A target density among crystals of space group Pm-3n

The task is to find which of 9 crystals of space group Pm-3n has a density of 9.104 g/cm³, within 0.400 g/cm³. The density is calculated for one candidate at a time with LDA in SIESTA 5.4.2.

Already known for every candidate is the mean atomic mass, listed here:

| candidate | mean atomic mass (u) |
|---|---|
| AlMo3 | 78.7 |
| MgNb3 | 75.8 |
| V3Ir | 86.3 |
| Nb3Ga | 87.1 |
| Nb3Al | 76.4 |
| Nb3Ir | 117.7 |
| Ta3Ir | 183.8 |
| Ta3Rh | 161.4 |
| MgZr3 | 74.5 |

The choice of candidate follows a trend from earlier results for crystals of space group Pm-3n: where the mean atomic mass is higher, the density is mostly higher as well. First calculated is Nb3Al. Its density comes out as 7.594 g/cm³. Since the value is below the target, a crystal with a higher mean atomic mass is chosen next. This is Nb3Ga, at 87.1 u, and it gives 8.767 g/cm³. With this value inside the tolerance, the crystal is the one sought, and the workflow finishes after two runs.